To find which of 8 germanium-doped crystals that contain aluminium reaches a substitution energy of 0.46 eV within 0.08 eV, candidates are calculated in turn with r2SCAN in the unnamed code. The table below gives the distance to the site's neighbours of each candidate, taken from earlier calculations.

```
candidate	crystal structure	defect	mean distance to neighbours (Å)
Al2In2AsP3	Pmm2	Ge-doped, cell of 32 atoms	2.4710
AlGa3In2As6	P3m1	Ge-doped, cell of 48 atoms	2.5356
AlIn3P4	P-43m	Ge-doped, cell of 32 atoms	2.4541
AlCo	CsCl type	Ge-doped, cell of 32 atoms	2.4247
Y3AlN4	R-3m	Ge-doped, cell of 32 atoms	2.6267
TiAl10Mo	R-3	Ge-doped, cell of 48 atoms	2.8129
MnAl	P4/mmm	Ge-doped, cell of 32 atoms	2.6710
TiAl	P4/mmm	Ge-doped, cell of 32 atoms	2.8205
```

Earlier results for germanium-doped crystals that contain aluminium show that those with a larger distance to the site's neighbours mostly have a lower substitution energy. This trend guides the choice of the next candidate.

The first calculation, for Ge-doped AlGa3In2As6, yields a substitution energy of 1.70 eV.

To bring the value down toward the target, we move to a larger distance to the site's neighbours with Ge-doped Y3AlN4, whose distance to the site's neighbours is 2.6267 Å. Its result is 6.63 eV.

The result for Ge-doped Y3AlN4 went in the opposite direction to what the rule of thumb suggests, so the distance to the site's neighbours is not the whole story. We go on with the search. Since the last result is too high, Ge-doped TiAl is chosen next for its larger distance to the site's neighbours of 2.8205 Å. The calculation gives −0.30 eV.

A straight line through the last two results puts the target at a distance to the site's neighbours of about 2.7992 Å. Of the crystals left, Ge-doped TiAl10Mo comes nearest (2.8129 Å), and it gives 0.40 eV.

The result falls within the tolerance, so this crystal is the one sought, found after four runs.